We search for the biaxial strain in the (0001) plane that brings the density of TiNb3C2N2 (P3m1) to 6.976 g/cm³, allowing 0.008 g/cm³, using PET-OMat-S in UPET. The available runs cover -0.5, 0, +0.5 and +1 % and no other settings.

We start at 0 % and obtain 7.027 g/cm³.

Setting +1 % is tried next and gives 6.917 g/cm³. The choice follows from the last result being too high, since stretching a crystal usually lowers its density.

The straight line through the last two results meets the target at roughly +0.46 %. Running at the nearest setting, +0.5 %, gives 6.972 g/cm³.

With this, the target is met and the search is complete.